The question is at which biaxial strain in the (0001) plane the minimum direct gap of Cd4TeSe2S (P3m1) reaches 0.53 eV, within 0.01 eV. We answer it with r2SCAN calculations in VASP 6.6.1. Each run must use one of the settings -1.5, -0.75, 0, +0.75 and +1.5 %. Other settings are not available.

Run 1 is made at -0.75 %. Result: 0.43 eV. Too low. To learn the direction, we make a second run at 0 %, which yields 0.47 eV. The last change helped but did not go far enough. Going on to +1.5 % gives 0.54 eV. The result is within the tolerance, which completes the search. In total we made three runs.